Lattice parameter a of PbSe (CsCl type) as a function of pressure

The task is to locate the pressure for which the lattice parameter a of PbSe (CsCl type) equals 3.666 Å, with a tolerance of 0.005 Å. All runs use PBEsol in VASP. Calculations are available only at 0, 2, 4 and 6 GPa, so the question can be answered only for these settings.

Starting at 4 GPa, the calculation returns 3.630 Å. It is known that pressure usually shortens the lattice parameters. With the current value too low, the search therefore continues at 0 GPa, where the result is 3.707 Å. The last two runs, joined by a straight line, point to roughly 2.1 GPa. Since 2 GPa is the nearest setting available, it is calculated next and gives 3.666 Å. That value is acceptable, and the search is complete.